Candidates: 13 crystals of space group P-3m1. The maximum zone-centre phonon frequency without LO shift of each is calculated in turn with PET-OMAD-S in UPET until one reaches 181 cm⁻¹ within 20 cm⁻¹.

Known mean nearest-neighbour distances of the candidates, from earlier calculations, are as follows.

| candidate | mean nearest-neighbour distance (Å) |
|---|---|
| HfMoC2 | 2.24 |
| CdPb2S3 | 2.83 |
| CaCd2P2 | 2.67 |
| Ca2HN | 2.44 |
| ZnPb2Te2S | 2.90 |
| HfNbAlC | 2.37 |
| La2S3 | 2.85 |
| SrMg2As2 | 2.77 |
| ZnPtSn2 | 2.65 |
| PdPtTe2 | 2.79 |
| Al3Cu2 | 2.46 |
| Nb4AlRuC2 | 2.32 |
| Mg3Sb2 | 2.87 |

Earlier results for crystals of space group P-3m1 show that a larger mean nearest-neighbour distance mostly goes with a lower maximum zone-centre phonon frequency without LO shift. This guides the choice among crystals of space group P-3m1.

First run: CaCd2P2, giving 249 cm⁻¹. The last value is too high. Moving to a larger mean nearest-neighbour distance, the next candidate is PdPtTe2, with 2.79 Å. It gives 176 cm⁻¹. This is the crystal sought, and the search ends.